A bulk modulus of 56.9 GPa, to within 2.0 GPa, is wanted from among 11 crystals that contain bromine. The bulk modulus is worked out in GPAW 26.7.0 with PBEsol, one crystal at a time. The table lists the formation energy for each candidate, taken from earlier calculations.

| candidate | structure | formation energy (eV/atom) |
|---|---|---|
| CsSrBr2Cl | Pm | -2.21 |
| RbCdBr3 | cubic perovskite | -1.33 |
| AlSnBrN2 | I-4m2 | -0.22 |
| Cs3I2Br | C2/m | -1.78 |
| TiBr2 | fluorite | -0.97 |
| KSnPBr2 | P-6m2 | -0.71 |
| KPbBr3 | cubic perovskite | -1.29 |
| CsSrBrCl2 | P4mm | -2.28 |
| Cu2BrCl | P3m1 | -0.37 |
| CsTiTlBr6 | P3m1 | -1.42 |
| Tl3IBr2 | P-6m2 | -0.82 |

Earlier results for crystals that contain bromine show that those with a higher formation energy mostly have a higher bulk modulus. This guides the choice here, though the rule is drawn from crystals that contain bromine only.

The search starts with KSnPBr2, whose bulk modulus comes out at 27.5 GPa. Since the value is too low, AlSnBrN2 is chosen for its higher formation energy of -0.22 eV/atom. Its result is 120.0 GPa. On a linear estimate the target needs a formation energy of about -0.55 eV/atom. Among the remaining candidates, Cu2BrCl is closest at -0.37 eV/atom. Its result is 57.1 GPa. That result meets the target of 56.9 GPa, and the search stops after three runs.